Task: find which of 12 crystals that contain sodium has an effective hole mass of 2.539 mₑ, within 0.100 mₑ. Effective hole mass is calculated one candidate at a time with PBEsol in VASP. For each candidate, the minimum direct gap is available from earlier calculations. The values are as follows.

```
candidate,minimum direct gap (eV)
Na2Mg2SbP (P4mm),0.82
NaNbS2 (P6_3/mmc),1.41
Na2Hf3Cl8 (R3m),0.44
NaPF4 (Cmcm),3.75
Na2VBiO6 (R3),1.15
KNa4AgSb2 (R-3m),0.92
NaLi3H8N4 (C2),2.76
NaLi2Bi (Heusler),0.54
Na2Se (antifluorite),2.01
NaSrP (P4/nmm),0.30
NaNbO3 (P4mm),2.57
NaLi2CuS2 (P-6m2),0.57
```

The choice is guided by earlier results for crystals that contain sodium: where the minimum direct gap is larger, the effective hole mass is mostly larger as well. The first candidate is Na2Se, with an effective hole mass of 0.729 mₑ. To raise the value, NaPF4 (minimum direct gap 3.75 eV, so larger) is tried: 2.525 mₑ. With this result inside the tolerance, this crystal is the answer. The search ends.